## Tuning the mean nearest-neighbour distance of AlInPt (half-Heusler) by biaxial strain in the (001) plane

At which biaxial strain in the (001) plane does the mean nearest-neighbour distance of AlInPt (half-Heusler) reach 2.674 Å, within 0.002 Å? This was determined by LDA calculations in SIESTA. Only the following settings can be computed: 0, +1.2, +2.4 and +3.6 %.

A first calculation at 0 % gives a value of 2.655 Å. The result up to this point is too low. Given that stretching a crystal usually moves its atoms apart, the setting +2.4 % is taken next, and it gives 2.673 Å. As this lies within the tolerance around the target value, 2.674 Å, the search stops here after two runs.